**Finding the share of Ge replaced by Si that gives GeSn (I-4m2) a chosen mean nearest-neighbour distance**

The aim is to find the share of Ge replaced by Si at which GeSn (I-4m2) has a mean nearest-neighbour distance of 2.568 Å, to within 0.004 Å. Each trial setting is calculated with PBEsol using VASP. Runs are available at 0, 33.3, 66.7 and 100 % and at no other settings.

Starting at 100 %, we get a result of 2.541 Å. With the starting setting at the edge of what is available and its result below the target, the search can only proceed in one direction. It moves to 33.3 %, where the calculation returns 2.586 Å. The linear estimate from the last two runs is about 60 %. The nearest setting we can use is 66.7 %, and it gives 2.567 Å. That is within the tolerance, and the search stops here, after three runs in total.